Problem: find a crystal among 13 crystals of space group P4mm that contain ruthenium with a maximum atomic spin moment of 3.56 μB, within 0.10 μB. Method: calculate the maximum atomic spin moment with PBE in VASP, candidate by candidate. The density of states near the Fermi level of the candidates, from earlier calculations, is as follows.

<table>
<tr><th>candidate</th><th>DOS within 0.2 eV of the Fermi level (states/eV per atom)</th></tr>
<tr><td>Ti3CoRuMo</td><td>0.8</td></tr>
<tr><td>BaZrRuPbO6</td><td>0.3</td></tr>
<tr><td>TiCoCuRu</td><td>1.1</td></tr>
<tr><td>Al2CoPtRu2</td><td>0.8</td></tr>
<tr><td>Al3CoPtRu</td><td>0.3</td></tr>
<tr><td>TiTaCoRu</td><td>0.7</td></tr>
<tr><td>AlCoRuSn</td><td>0.4</td></tr>
<tr><td>Cd3CoAgRu3</td><td>1.1</td></tr>
<tr><td>Co2Cu4PtRu</td><td>0.8</td></tr>
<tr><td>MnCoPtRu</td><td>1.1</td></tr>
<tr><td>MnNi3Pt3Ru</td><td>1.2</td></tr>
<tr><td>TiNbCoRu</td><td>0.7</td></tr>
<tr><td>BaSrTiRuO6</td><td>0.4</td></tr>
</table>

Earlier results for crystals of space group P4mm that contain ruthenium show that those with a higher density of states near the Fermi level mostly have a larger maximum atomic spin moment. This guides the choice. We begin with MnCoPtRu. Its maximum atomic spin moment comes out as 3.39 μB. This is too low, so the next candidate should have a higher density of states near the Fermi level: MnNi3Pt3Ru, with 1.2 states/eV per atom. It gives 3.60 μB. Since this result lies within the tolerance, this crystal is the one sought.